This section searches 15 crystals that contain nitrogen for a band gap of 2.25 eV, with a tolerance of 0.20 eV. The band gap is calculated for each candidate in turn, with mBJ in VASP 6.6.1. All structures used here had previously been relaxed with PBE. The table below gives the mean atomic mass of every candidate, which is known in advance.

```
candidate	mean atomic mass (u)
AlGaN2O8 (C2)	21.1
GaIn4N5 (R3m)	59.9
YAlInN3 (I4mm)	45.5
Ga3In4BN8 (Pm)	49.5
SrZnNF (P4/nmm)	46.5
YSc2InN4 (R3m)	43.7
ZnSnN2 (R3m)	53.0
AlGaBN3 (P3m1)	24.9
ScAl4GaN6 (Cm)	25.6
YSc2Al2GaN6 (C2)	32.2
Li5NCl2 (P2/m)	15.0
YScN2 (C2/m)	40.5
YSc4GaN6 (P2/c)	35.2
Si2GeN4 (I-42d)	26.4
YAlN2 (Ima2)	36.0
```

In earlier results for crystals that contain nitrogen, mean atomic mass and band gap have mostly moved in opposite directions, a higher mean atomic mass going with a smaller band gap. This helps decide which candidate to try.

The calculation for YSc4GaN6, the first candidate, gives 1.49 eV. Too low, so Si2GeN4 is tried next, with a lower mean atomic mass of 26.4 u. Its result is 4.05 eV. A straight line through the last two results puts the target at a mean atomic mass of about 32.6 u. Among the crystals left, YSc2Al2GaN6 comes nearest, at 32.2 u, and gives 2.17 eV. With this result the target is met, and the search among the crystals is complete.